At which strain along [11-20] under uniaxial stress does the transverse strain of Cu2AsBr (P3m1) equal -0.67 %, within 0.10 %? The question is answered by SevenNet-0 calculations in SevenNet. No settings other than -3, -1.5, +1.5 and +3 % are accessible to calculation.

The first run, at -3 %, gives 1.36 %.
At this stage the result was too high. It is known that a crystal that is stretched in one direction usually shrinks across it. Accordingly, the search moved to +1.5 %, where the calculated value was -0.66 %.
As this is within the tolerance of the target value, no further runs were made. The search required two runs.